The target is a mean nearest-neighbour distance of 2.5232 Å for Pd2Ge (P-62m), with a tolerance of 0.0030 Å. The share of Ge replaced by Si is varied, and each setting is calculated with PBEsol in the unnamed code. Only the values 0, 33.3, 66.7 and 100 % can be sampled in the calculations.

We start at 33.3 %. The result is 2.4768 Å. This is too low. One run does not show which way to go, so a second run is made at 0 %. It gives 2.5227 Å. The value is within the tolerance. No further runs are needed. The search took two runs.